# Biaxial strain in the (001) plane as a handle on the volume per atom of LaTiO3 (Pnma)

The task is to find the biaxial strain in the (001) plane that brings the volume per atom of LaTiO3 (Pnma) to 12.179 Å³, within 0.020 Å³, using PBEsol in VASP. The runs available to us cover -1.5, -0.75, 0, +0.75 and +1.5 %, and nothing in between.

Starting with +1.5 %, the result is 12.214 Å³. So far the result is too high. We know that stretching a crystal usually gives it more volume. That points us to 0 %, which comes out at 12.042 Å³. Now we've bracketed it somewhere between 0 % and +1.5 %. The next run is at +0.75 %, between the two, and gives 12.127 Å³. No available setting works. The target of 12.179 Å³ lies between the results for +0.75 % and +1.5 %, two neighbouring settings, yet both miss the tolerance. Of the two, +1.5 % is closest with 12.214 Å³. Drawing a line between them, we would hit the target near +1.20 %.